Which of 10 crystals that contain tin has a formation energy of −1.8704 eV/atom, within 0.0300 eV/atom? The formation energy is calculated with PBE+D3(BJ) in GPAW 26.7.0, one candidate at a time. The table gives the known mean atomic mass of every candidate.

```
candidate	structure	mean atomic mass (u)
MgSnO2	P2_1/m	43.75
SnC	P6_3/mmc	65.36
TaSn3Se8	P2/m	97.40
TiSn2S6	C2/m	53.07
Mo3SnS8	Pmm2	55.25
Hf3SnSe5S3	P3m1	95.43
TiSn2Te3Se3	P3m1	100.56
VSn2Se3S3	Cm	69.05
MoSnSeS3	Pm	64.97
Sn3SeS5	Cm	66.16
```

Guide for the choice: in earlier results for crystals that contain tin, the formation energy was mostly higher where the mean atomic mass was higher.

The first candidate is SnC, with a formation energy of 1.2852 eV/atom.

Above the target. Next is MgSnO2, whose mean atomic mass is lower at 43.75 u, with a result of −1.8559 eV/atom.

It meets the target −1.8704 eV/atom, and the search ends with this crystal.